# Searching germanium vacancies for a crystal with a target defect formation energy

Among 14 germanium vacancies, I searched for one whose defect formation energy is 3.00 eV to within 0.20 eV. Each candidate was calculated separately with PBE in VASP.

The outward shift of the neighbours of each candidate is known from earlier calculations and is listed below.

```
candidate,crystal structure,defect,mean outward shift of neighbours (Å)
Si3Ge3N8,C2,"Ge vacancy (site 1 of 2), cell of 27 atoms",0.08
GeSiC2,R3m,"Ge vacancy, cell of 27 atoms",0.19
LaAlGe,I4_1md,"Ge vacancy, cell of 29 atoms",-0.25
Si5Ge,P3m1,"Ge vacancy, cell of 23 atoms",-0.14
Ge3Sn3N8,R3,"Ge vacancy, cell of 27 atoms",0.27
Si2Ge3Sn,P3m1,"Ge vacancy (next to 4 Si), cell of 23 atoms",-0.62
ZnGeAs2,I-42d,"Ge vacancy, cell of 31 atoms",-0.24
Si7Ge3,R3m,"Ge vacancy (site 3 of 3), cell of 29 atoms",-0.35
RuGe,P2_13,"Ge vacancy, cell of 31 atoms",-0.05
Si4GeC3,Amm2,"Ge vacancy, cell of 31 atoms",-0.28
Mg4SiGe,P4/mmm,"Ge vacancy, cell of 23 atoms",-0.05
Ge2SnN4,Pm,"Ge vacancy (site 4 of 4), cell of 27 atoms",0.05
Hf2Ge,I4/mcm,"Ge vacancy, −2% biaxial strain in the (001) plane, cell of 23 atoms",-0.03
Si5Ge2,R-3m,"Ge vacancy (next to 1 Ge and 3 Si), cell of 41 atoms",-0.35
```

I guide the choice by a trend seen in earlier results for germanium vacancies: those with a larger outward shift of the neighbours mostly have a higher defect formation energy. I began with the Ge vacancy in Si4GeC3, whose defect formation energy I calculated as -0.82 eV. The result is below the target. Next came the Ge vacancy in Ge2SnN4, with a larger outward shift of the neighbours of 0.05 Å, which gave 7.87 eV. Linear estimate: outward shift of the neighbours of about -0.13 Å. Nearest remaining candidate: the Ge vacancy in Si5Ge, -0.14 Å. Result: 3.24 eV. From a straight line through the last two results, the target lies at an outward shift of the neighbours of about -0.15 Å. The run for the Ge vacancy in ZnGeAs2, the nearest remaining candidate at -0.24 Å, gave 2.93 eV. This is the crystal the search was meant to find, and no further candidates need checking.